At which strain along [0001] under uniaxial stress does the minimum optical phonon frequency of CoNiTe2 (P-3m1) reach 95 cm⁻¹, within 1 cm⁻¹? Calculations with PBE in VASP answer this. We are restricted to runs at -2, -1, 0, +1 and +2 %.

Starting at 0 %, we obtain 90 cm⁻¹.
The first result falls short of the target. A second point is needed to see the direction, so we calculate at +1 % and get 91 cm⁻¹.
The last step went the right way but not far enough, so the next run is at +2 %, further on. It gives 95 cm⁻¹.
Since this value lies within the tolerance, no further run is needed.